This search looks for the biaxial strain in the (001) plane at which the mean nearest-neighbour distance of ZrHfO4 (P-4m2) comes to 2.0591 Å, to within 0.0020 Å. PBEsol calculations, run in VASP. The available settings are -1.6, -0.8, 0, +0.8 and +1.6 %, and no others can be run.

At 0 % the result is 2.0671 Å.
Current result: too high. Because stretching a crystal usually moves its atoms apart, -1.6 % is the setting to try next. The run gives 2.0514 Å.
Drawing a line through the last two results gives about -0.82 %. At -0.8 % the result is 2.0593 Å.
At -0.8 % the result, 2.0593 Å, meets the target of 2.0591 Å.

Runs so far, in the order they were carried out:

```
strain (%)  mean nearest-neighbour distance (Å)
0                                        2.0671
-1.6                                     2.0514
-0.8                                     2.0593
```